**WSe2 (R3m): the number of layers needed for a target minimum direct gap**

For WSe2 (R3m), the number of layers is sought that brings the minimum direct gap to 1.624 eV, within 0.010 eV, using PBEsol calculations in FLEUR. Before these calculations, all structures had been relaxed with rev-vdW-DF2. Calculations are available only at 1, 2, 3 and 5 layers.

Run one, at 2 layers: 1.562 eV.

This is too low, and a single run does not show which way to go. A second run at 1 layer gives 1.625 eV. The result lies close enough to 1.624 eV, within the tolerance, and the search is complete.